A target transverse speed of sound among crystals of space group Cmmm

Calculations with PBEsol in VASP 6.6.1 are run on one candidate at a time to find which of 10 crystals of space group Cmmm has a transverse speed of sound of 4.32 km/s, within 0.08 km/s. Below is the volume per atom of each candidate, taken from earlier calculations.

| candidate | volume per atom (Å³) |
|---|---|
| YTaO4 | 13.138 |
| Al3In | 18.660 |
| ScAlIn2N4 | 11.267 |
| CdCoF4 | 13.303 |
| Al4Ni3Pt | 12.397 |
| SiGeSn2O8 | 10.361 |
| LaYRu4Si4 | 16.785 |
| Ni3Pd | 11.571 |
| Na2YTe2F | 27.842 |
| ScZrCo4Si4 | 13.198 |

The choice is guided by earlier results for crystals of space group Cmmm: where the volume per atom is larger, the transverse speed of sound is mostly lower.

Candidate one is ScZrCo4Si4: 4.18 km/s.

That is too low. The next candidate has a smaller volume per atom: Ni3Pd (11.571 Å³), which gives 3.05 km/s.

Ni3Pd runs against the expected trend and moves away from the target. Other factors besides the volume per atom play a part. The search continues. As the value is below the target, SiGeSn2O8 is chosen next for its smaller volume per atom of 10.361 Å³. It yields 4.33 km/s.

That matches the target of 4.32 km/s within the tolerance, so this is the crystal looked for, found after three runs.